**Biaxial strain in the (001) plane required for a chosen density in Mg2CdGeS4 (Cm)**

We looked for the biaxial strain in the (001) plane that brings the density of Mg2CdGeS4 (Cm) to 3.859 g/cm³ (tolerance 0.010 g/cm³), calculating with rev-vdW-DF2 in VASP. Calculations can only be run at the following settings: 0, +1, +2 and +3 %.

Starting at 0 %, we obtain 3.947 g/cm³. The value so far is too high. Since stretching a crystal usually lowers its density, the next run uses +2 %, which gives 3.834 g/cm³. Between 0 % and +2 % the target must be crossed, so +1 % comes next. It gives 3.891 g/cm³. The target of 3.859 g/cm³ is bracketed by +1 % and +2 %, which sit next to each other among the settings. Neither result is within the tolerance. +2 % is the nearer, at 3.834 g/cm³, and a straight line between the two reaches the target at about +1.6 %.